The search covers 11 crystals of space group P-3m1 that contain chlorine, looking for a band gap of 1.5 eV within 0.2 eV. I calculated the band gap for one candidate at a time, with PBE in VASP.

The table below lists the mean nearest-neighbour distance for each candidate, as known from earlier calculations.

| candidate | mean nearest-neighbour distance (Å) |
|---|---|
| Rb3BrCl2 | 3.474 |
| CsTlCl2 | 3.358 |
| RbAgCl2 | 2.967 |
| Rb2ZrWCl6 | 2.741 |
| Cs2GaAgCl6 | 2.707 |
| Cs4TaBiCl12 | 2.760 |
| MnTl2CoCl6 | 2.645 |
| Cs2CrAgCl6 | 2.678 |
| KNaCl2 | 2.967 |
| Cs3BrCl2 | 3.655 |
| LiInTl2Cl6 | 2.707 |

For crystals of space group P-3m1 that contain chlorine, earlier results suggest a trend: the mean nearest-neighbour distance and the band gap tend to rise together, so those with a larger mean nearest-neighbour distance mostly have a larger band gap. This guides which one to pick. The first candidate is CsTlCl2, and its band gap comes out at 3.5 eV. The value is too high. Going to a smaller mean nearest-neighbour distance leads to RbAgCl2 at 2.967 Å, which gives 2.5 eV. Too high, so the next choice is a crystal whose mean nearest-neighbour distance is smaller. That is Cs4TaBiCl12, at 2.760 Å, and it comes out at 1.4 eV. This is close enough to the target of 1.5 eV, so the search ends here, after three runs.